Our task is to find, among 10 crystals that contain molybdenum, a crystal whose formation energy equals −0.1024 eV/atom within 0.0200 eV/atom. Calculations with PBE in CP2K are carried out for one candidate at a time.

The table below lists the volume per atom of the candidates, as obtained in earlier calculations.

```
candidate   structure  volume per atom (Å³)
CrWMo2N4        P-3m1                 9.729
TaNb4W8Mo        Amm2                16.712
VMoC2            R-3m                 9.690
WMo3           P4/mmm                15.821
TiTaVMoSi8       Pmm2                14.280
TiRu2Mo        P4/mmm                14.833
ZrMoSnC          Pmm2                19.756
ZrVMoSi6           P2                14.335
NiMoSi2        Pmn2_1                12.840
TiNbMo2       Heusler                16.436
```

For crystals that contain molybdenum, earlier results indicate that the formation energy is mostly higher where the volume per atom is larger. The choice of candidate is guided accordingly. The first candidate is TiRu2Mo. Its formation energy comes out as −0.2731 eV/atom. This is too low, so a crystal with a larger volume per atom is taken next: TiNbMo2, with a volume per atom of 16.436 Å³. It gives −0.0986 eV/atom. The value is within the tolerance of the target, and this crystal is the one sought.